Using PBE in VASP, we look for the strain along [111] under uniaxial stress that brings the density of Mn2CdHg (Heusler) to 9.84 g/cm³, allowing a tolerance of 0.02 g/cm³. No settings other than -2.4, -1.2, 0, +1.2 and +2.4 % were considered in the runs.

A first calculation at +1.2 % gives a value of 9.75 g/cm³.

The current value is too low, and the physics offers a clear guide here: stretching a crystal usually lowers its density. Following this, the search turns to 0 %, where the value is 9.83 g/cm³.

That result is close enough to the target, so no further runs are needed. In total the search took two runs.